Among 10 crystals with the half-Heusler structure that contain germanium, we want one whose formation energy is −0.27 eV/atom, within 0.02 eV/atom. The formation energy is calculated for each candidate in turn, with PET-OMat-S in UPET. We already have the mean nearest-neighbour distance of every candidate from earlier calculations. The table sums it up.

```
candidate  mean nearest-neighbour distance (Å)
CaMgGe                                   2.943
NiSiGe                                   2.418
HfNiGe                                   2.532
CoSiGe                                   2.388
TiNiGe                                   2.452
PdRuGe                                   2.512
HfPtGe                                   2.673
PtIrGe                                   2.521
ZrPdGe                                   2.673
HfPdGe                                   2.658
```

Within crystals with the half-Heusler structure that contain germanium, the formation energy is mostly lower when the mean nearest-neighbour distance is larger, based on earlier results. We lean on that here.

Our first run is on PdRuGe, which gives −0.13 eV/atom.

That is too high, so we move to a crystal with a larger mean nearest-neighbour distance: HfNiGe, at 2.532 Å. It gives −0.74 eV/atom.

The result is below target, so a smaller mean nearest-neighbour distance is called for. PtIrGe has 2.521 Å and comes out at −0.27 eV/atom.

The search is done, since this crystal is the match. Total: three runs.